**Finding a crystal with a set maximum zone-centre phonon frequency without LO shift among crystals that contain phosphorus**

In this section I try to find which of 11 crystals that contain phosphorus has a maximum zone-centre phonon frequency without LO shift of 332.59 cm⁻¹ to within 20.00 cm⁻¹, calculating the maximum zone-centre phonon frequency without LO shift of one candidate after another with PET-OMat-S in UPET. The mean nearest-neighbour distance of each candidate is already known from earlier calculations and is listed in the table below.

```
candidate         mean nearest-neighbour distance (Å)
AlGa3P3N (Pmm2)                                2.2334
Al3InP2N2 (Pm)                                 2.0845
Na2Re2AsP (P4mm)                               2.6424
AlSb5P6 (Pm)                                   2.5739
Si3P4 (P-43m)                                  2.2861
WP2O8 (Pnnm)                                   1.5736
GaBPN (P3m1)                                   1.7879
Fe2PI (P-6m2)                                  2.4142
Cr3P (I-42m)                                   2.2917
Al3In3P2N4 (Cm)                                2.0731
Cs2Rb2PCl (R-3m)                               3.4758
```

Since earlier results for crystals that contain phosphorus show that a larger mean nearest-neighbour distance generally comes with a lower maximum zone-centre phonon frequency without LO shift, this was used as a guide in the search.

1. The search begins with Cs2Rb2PCl, for which the calculation gives 176.11 cm⁻¹.
2. Because the last result is too low, Na2Re2AsP was taken next, as its mean nearest-neighbour distance of 2.6424 Å is smaller, and the calculation gives 326.61 cm⁻¹.

This is close enough to the target of 332.59 cm⁻¹, so this crystal is the one that was sought, found after two runs.